## Finding the share of Hf replaced by Zr that gives Hf3AlN (Cmcm) a target bulk modulus

At which share of Hf replaced by Zr does the bulk modulus of Hf3AlN (Cmcm) come to 128.46 GPa, within 0.80 GPa? Calculations with PET-OMAD-S in UPET answer the question. A run is possible at 0, 33.3, 66.7, 83.3 and 100 %, and at no setting in between or beyond.

A first run at 0 % returns 139.91 GPa. A value that is too high at the outermost setting leaves only one direction open. The search therefore tries 66.7 % next and obtains 128.30 GPa.

With this result inside the tolerance, the search is complete. Interpolating the results, we estimate that exactly 128.46 GPa occurs at about 65.8 %.